Selecting crystals of four elements by Young's modulus

Calculations with PBEsol in VASP, done one candidate at a time, are used to find which of 11 crystals of four elements has a Young's modulus of 207.7 GPa within 10.0 GPa.

Each candidate's volume per atom, taken from earlier calculations, is shown in the following table.

| candidate | structure | volume per atom (Å³) |
|---|---|---|
| Mg2ZnCdTe4 | P-4m2 | 32.2 |
| Al3Ga3Sb5As | P3m1 | 27.9 |
| Mg3CdTe2Se2 | Pmmm | 23.6 |
| MgZnTeSe | Pmm2 | 27.3 |
| Ba2Mg4BiAs3 | Cm | 28.1 |
| GaB2PN2 | I-4m2 | 9.5 |
| Nb2FeRuSb2 | P-4m2 | 18.1 |
| SiGe2SnO8 | C2 | 15.3 |
| TiMoCN | P4/mmm | 9.8 |
| Si2GeSnO8 | P-1 | 9.2 |
| AlIn2SbP2 | I-4m2 | 26.2 |

Within crystals of four elements, earlier results link a larger volume per atom to a lower Young's modulus in most cases, which guides the choice of candidates.

Starting with AlIn2SbP2 gives 74.1 GPa. Since the result falls short of the target, Nb2FeRuSb2 follows, its volume per atom being smaller at 18.1 Å³. The result is 203.8 GPa. This is the crystal the search was looking for, found after two runs.